The mean nearest-neighbour distance of ZnS (wurtzite) should reach 2.358 Å, within 0.001 Å. The biaxial strain in the (10-10) plane needed for this is found from PBE calculations in GPAW. Calculations are available only at the following settings: -1, 0, +1 and +2 %.

The first run, at 0 %, gives 2.355 Å. The value so far is too low. Since stretching a crystal usually moves its atoms apart, the next run uses +1 %, which gives 2.359 Å. The target of 2.358 Å is thus met within the tolerance, and the search stops here. By interpolation, the setting for exactly 2.358 Å is about +0.75 %.